### Selecting from crystals of space group R3m by band gap

This workflow searches 10 crystals of space group R3m for one whose band gap equals 0.755 eV to within 0.070 eV, calculating candidates one after another with vdW-DF2 in SIESTA. A prior relaxation with PBE provided the crystal structures on which these calculations are based. The mean atomic mass of every candidate is already known and is listed in the table below.

```
candidate  mean atomic mass (u)
MnCdTe2                  105.64
Ga5As2P3                  59.14
AlGaIn2P4                 56.28
ZnGeN2                    41.51
Zr4HfCN4                  61.14
B2PN                      16.65
Ge4SeS3                   58.21
Al5As3P2                  42.16
ZnGeSeC                   57.25
Mg4Zn3O7                  28.95
```

For crystals of space group R3m, a higher mean atomic mass has mostly been found together with a smaller band gap in earlier results. The search uses this to decide which candidate to calculate next.

Beginning with Mg4Zn3O7, the workflow obtains a band gap of 2.473 eV. Since the result lies above the target, a crystal with a higher mean atomic mass is taken next: Zr4HfCN4, at 61.14 u, which gives 0.000 eV. Drawing a straight line through the two most recent results places the target near a mean atomic mass of 51.31 u. The nearest remaining crystal is AlGaIn2P4, at 56.28 u, which yields 0.794 eV. This crystal is therefore the one the search was looking for, and the search ends after three runs.